**Hf3C2 (P6_3/mmc): solving for the pressure that yields a given lattice parameter a**

Goal of this workflow: a lattice parameter a of 3.2657 Å (within 0.0020 Å) for Hf3C2 (P6_3/mmc), reached by adjusting the pressure. Each run is an r2SCAN calculation in GPAW. Only the following settings are available for runs: 0, 1.5, 3 and 6 GPa.

At 6 GPa, the first calculation comes out at 3.2393 Å. The current result is too low. It is known that pressure usually shortens the lattice parameters, so the search continues with 3 GPa. This gives 3.2571 Å. The last two results, joined by a straight line, point to about 1.6 GPa. Running at the nearest available setting, 1.5 GPa, gives 3.2664 Å. This meets the target within the tolerance. The search took three runs in total.

Here is the full list of runs described above, from first to last.

```
pressure (GPa),a (Å)
6,3.2393
3,3.2571
1.5,3.2664
```